**Setting the volume per atom of WSeS (P-6m2) by variation of biaxial strain in the (0001) plane**

The aim is to find the biaxial strain in the (0001) plane that brings the volume per atom of WSeS (P-6m2) to 19.653 Å³, within a tolerance of 0.060 Å³. The calculations are carried out with PET-OMat-S+D3(BJ) in UPET. The accessible settings are limited to 0, +1.5, +3 and +4.5 %, and the answer is therefore confined to these values.

The first run, at 0 %, gave 18.801 Å³. It is known that stretching a crystal usually gives it more volume. As the present value is too low, the search moved to +1.5 %, which gave 19.219 Å³.

According to a linear estimate based on the last two runs, the target lies at about +3.1 %. The nearest possible setting is +3 %, and it gave 19.630 Å³. The result at +3 %, 19.630 Å³, falls within the tolerance. The target of 19.653 Å³ was thus met after three runs.

The following table lists the runs in the order of their execution.

```
strain (%)  volume per atom (Å³)
0                         18.801
1.5                       19.219
3                         19.630
```